The task: find the thickness of a film with (010) faces at which CoNiSi2 (Pmc2_1) has a density of states near the Fermi level of 0.354 states/eV per atom, within 0.006 states/eV per atom. We calculate with r2SCAN in the unnamed code. We treat the settings as a discrete list: 5.7, 11.5, 17.2 and 23 Å. A run at any value outside this list is not possible.

The first run, at 23 Å, gives 0.341 states/eV per atom.

Our first choice is the setting at one end of the range, and the result is too low. Only one side is left to search. We continue with 17.2 Å, which gives 0.357 states/eV per atom.

This result meets the target within the tolerance, and the search ends.